# Search over biaxial strain in the (001) plane for a given c-axis product of resistivity and mean free path of TiAg (P4/nmm)

This search determines the biaxial strain in the (001) plane that gives TiAg (P4/nmm) a c-axis product of resistivity and mean free path of 27.195 ×10⁻¹⁶ Ω m² within 0.700 ×10⁻¹⁶ Ω m². Each run is a PBEsol calculation in VASP. The available settings are limited to -1.5, 0, +1.5 and +3 %.

A first run at 0 % yields 18.748 ×10⁻¹⁶ Ω m². Too low so far. To find out which way to go, a second run is made at -1.5 %, with the result 16.573 ×10⁻¹⁶ Ω m². The previous step went in the wrong direction, so +1.5 % is tried instead, with the result 27.412 ×10⁻¹⁶ Ω m². The result lies close enough to the target of 27.195 ×10⁻¹⁶ Ω m², so no further run is needed. Interpolated between the runs, the setting for exactly 27.195 ×10⁻¹⁶ Ω m² is about +1.46 %.

The following table gives every run described above, in chronological order.

| strain (%) | c-axis product of resistivity and mean free path (×10⁻¹⁶ Ω m²) |
|---|---|
| 0 | 18.748 |
| -1.5 | 16.573 |
| 1.5 | 27.412 |